Choosing the biaxial strain in the (111) plane that gives AlN (zinc blende) a target density

The task in this exercise is to find the biaxial strain in the (111) plane that brings the density of AlN (zinc blende) to 3.14 g/cm³, to within 0.01 g/cm³, using PET-OMAD-S as implemented in UPET. Calculations are available only at the following settings: -2, -1, 0, +1 and +2 %.

Starting at 0 %, the calculation yields 3.24 g/cm³.

Physics tells us that stretching a crystal usually lowers its density. With the current value too high, the search moves to +1 %, which gives 3.19 g/cm³.

Next, a straight line through the two latest points suggests about +2.0 %. The nearest available choice, +2 %, yields 3.14 g/cm³.

We have reached the target of 3.14 g/cm³ within the tolerance, so we stop.

For reference, all runs from this exercise are collected here in the order they were carried out.

| strain (%) | density (g/cm³) |
|---|---|
| 0 | 3.24 |
| 1 | 3.19 |
| 2 | 3.14 |